Share of Te replaced by S required for a target mean nearest-neighbour distance in HgTe (zinc blende)

The task is to find the share of Te replaced by S at which the mean nearest-neighbour distance of HgTe (zinc blende) reaches 2.6756 Å, within 0.0100 Å. This is determined by calculations with PBEsol in the unnamed plane-wave code. Permitted settings for the runs: 0, 25, 50, 75 and 100 %.

The search starts at 100 %, with a result of 2.5444 Å. Because the first run was made at an end setting and gave a value below the target, the search can continue on one side only. The next run uses 50 % and gives 2.6371 Å. A straight line through the last two points meets the target at about 29 %, so the next run is at 25 %, the nearest available setting. It gives 2.6749 Å. This is within the tolerance, and the search ends.